For W2Mo2Se5S3 (P3m1), the biaxial strain in the (0001) plane is adjusted until the calculated effective hole mass lies within 0.020 mₑ of 0.916 mₑ. All runs use PBE+D3(BJ) in GPAW 26.7.0. Calculations are available only at the following settings: -1.5, -0.75, 0, +0.75 and +1.5 %.

The first run, at 0 %, gives 1.031 mₑ. The value is above the target. To find which way the setting must move, a second run is made at +1.5 %, which gives 0.904 mₑ. The tolerance is met, and no further runs are needed. The search took two runs. An interpolation between the runs puts the setting that gives exactly 0.916 mₑ near +1.358 %.